This section asks which strain along [100] under uniaxial stress gives GaAlP2 (P-4m2) a c-axis lattice thermal conductivity at 300 K of 42.9 W/(m K), within 0.4 W/(m K), and answers it with PBEsol calculations in VASP. Calculations can be done at -1.5, 0, +1.5 and +3 % and at no other setting.

The search begins at 0 %, with a result of 41.7 W/(m K). This is too low, and one run does not show which way to go, so a second run is made at +1.5 %. It gives 39.1 W/(m K). The wrong direction was taken in the last step, so -1.5 %, on the other side, is tried next. It yields 43.7 W/(m K). The results for the adjacent settings -1.5 % and 0 % enclose 42.9 W/(m K), yet each lies outside the tolerance. The closest result belongs to -1.5 % and amounts to 43.7 W/(m K). Joining the two results by a straight line gives an estimate of about -0.9 % for the target.